## Screening of crystals that contain aluminium for a target minimum direct gap

Which of 9 crystals that contain aluminium has a minimum direct gap of 1.753 eV within 0.100 eV? To answer this, candidates were calculated one after another using LAK as implemented in VASP. Prior to these calculations, the geometries were optimised with HSE06.

The mean atomic mass of each candidate is already known and is listed below.

```
candidate   structure  mean atomic mass (u)
MgAlNO         Pmc2_1                 20.32
ZnAl4As4Se        R3m                 55.20
Al2BAs3          Imm2                 48.26
LaAlO3           R-3c                 42.78
Sc2AlN3          C2/c                 26.49
AlCuSe2         I-42d                 62.12
SrAlGaS4       P4/nbm                 44.65
ZnAlSbTe          R3m                 85.43
NbAlO4           C2/m                 30.65
```

The choice of the next candidate draws on earlier results for crystals that contain aluminium, in which a higher mean atomic mass was mostly accompanied by a smaller minimum direct gap.

Starting with AlCuSe2, the calculated minimum direct gap is 1.880 eV.

Since the result is too high, a candidate with a higher mean atomic mass was selected, namely ZnAlSbTe (85.43 u), which gives 1.849 eV.

This crystal meets the requirement, and no further candidates were examined.